## Target lattice parameter c of TaMo2N3 (P-3m1): determination of the pressure

The pressure is sought at which TaMo2N3 (P-3m1) has a lattice parameter c of 7.356 Å within 0.004 Å. Each run is an r2SCAN calculation in VASP. Calculations are available only at 0, 3, 6 and 9 GPa.

The first run, at 0 GPa, gives 7.384 Å.

With the value too high and given that pressure usually shortens the lattice parameters, the next run uses 6 GPa. It gives 7.331 Å.

A linear estimate from the last two runs puts the target near 3.2 GPa. The closest setting available is 3 GPa, which gives 7.357 Å.

This meets the target within the tolerance, and no further runs are needed.